The task is to pick out, among 13 crystals that contain vanadium, one with a density of 6.68 g/cm³, within 0.20 g/cm³. Each candidate is calculated in turn with LDA in VASP 6.6.1.

The table below lists the mean atomic mass of each candidate, which is already known.

```
candidate             mean atomic mass (u)
VInPb2O6 (Amm2)                      67.62
TaVCdO6 (P-1)                        48.92
Ta2VCN2 (Amm2)                       75.48
Ti3VC4 (I4/mmm)                      30.32
NbVMo2 (F-43m)                       83.94
VS2 (CdI2 type)                      38.35
V2InO4 (spinel)                      40.10
HfTi2VO8 (Cmmm)                      37.76
Ba3VGa3Si2O14 (P321)                 41.40
Ta2Nb3VN6 (P3)                       64.63
VAlFe2 (Heusler)                     47.40
V4BeCdO8 (F-43m)                     32.37
RbVCrO6 (Imma)                       31.60
```

For crystals that contain vanadium, previous calculations show that those with a higher mean atomic mass usually also have a higher density, and the search makes use of this trend.

The first candidate is Ta2VCN2, and its density comes out at 11.65 g/cm³. That is too high, so the next candidate should have a lower mean atomic mass: HfTi2VO8, with 37.76 u. It gives 6.02 g/cm³. On a linear estimate from the last two results, the target lies at a mean atomic mass near 42.18 u. Ba3VGa3Si2O14, with 41.40 u, is the closest of the remaining crystals and gives 5.13 g/cm³. The result for Ba3VGa3Si2O14 moved away from the target, against the rule of thumb, so the mean atomic mass is evidently not all that counts. The search goes on. Being too low, the result points towards a higher mean atomic mass, so TaVCdO6 is tried next. Its mean atomic mass is 48.92 u, and it yields 6.67 g/cm³. This is within the tolerance of the target value, so this crystal is the answer.